### Mg3Cd4HgSe8 (Pm): mean nearest-neighbour distance against biaxial strain in the (010) plane

At what biaxial strain in the (010) plane does the mean nearest-neighbour distance of Mg3Cd4HgSe8 (Pm) reach 2.591 Å, within 0.001 Å? To be settled by revPBE+D3 calculations in SIESTA. We are restricted to -2, -1, 0, +1 and +2 %. Any other setting cannot be run.

First run at 0 %: 2.586 Å. The result is too low, and stretching a crystal usually moves its atoms apart. Moved to +1 % accordingly, which gives 2.591 Å. Inside the tolerance, so search finished. Total: two runs.